Calculations with PET-MAD-S 1.6 in UPET are used to find the pressure at which CdHg4Te3Se2 (C2/m) has a lattice parameter c of 10.2843 Å, to within 0.0200 Å. Calculations are available for 0, 1.5, 3 and 6 GPa only.

Starting at 0 GPa, a value of 10.3691 Å is obtained. It is known that pressure usually shortens the lattice parameters. As the current value is too high, 3 GPa is run next and gives 10.1862 Å. From the last two runs, a straight line suggests about 1.4 GPa. The closest setting available is 1.5 GPa, which yields 10.2712 Å. This result lies within the tolerance, so no further runs are made.